Search over the uniaxial strain along z for a target volume per atom of MgS (rock salt)

For MgS (rock salt), the uniaxial strain along z was varied to bring the volume per atom to 17.26 Å³, within 0.03 Å³. Each run was an r2SCAN calculation in the unnamed plane-wave code. The only settings at which runs could be carried out were -3, -2.5, -2, -1.5, -1, -0.5 and 0 %.

The first run, at 0 %, gave 17.61 Å³.

At this point the value was too high. From physics, stretching a crystal usually gives it more volume. Following this, -1.5 % was run next and gave 17.34 Å³.

From a straight line through the two most recent runs, the target lay at about -1.94 %. The next run was made at -2 %, the nearest available setting, and gave 17.25 Å³.

This result was close enough to the target of 17.26 Å³, and the search was stopped after three runs.